For Mg7Zn (P-6m2), the strain along [1-100] under uniaxial stress is sought that yields a uniaxial stress of 0.60 GPa, with a tolerance of 0.06 GPa. Answers are obtained from HSE06 calculations carried out with the unnamed code. The set of settings at which runs were possible comprises -1, -0.5, +0.5 and +1 % and no others.

The search starts at −0.5 % and returns −0.33 GPa.

The value obtained so far is too low. Since more stretching needs more tensile stress, the next run used +1 %, which gave 0.58 GPa.

With 0.58 GPa at +1 %, the target of 0.60 GPa is reached after two runs.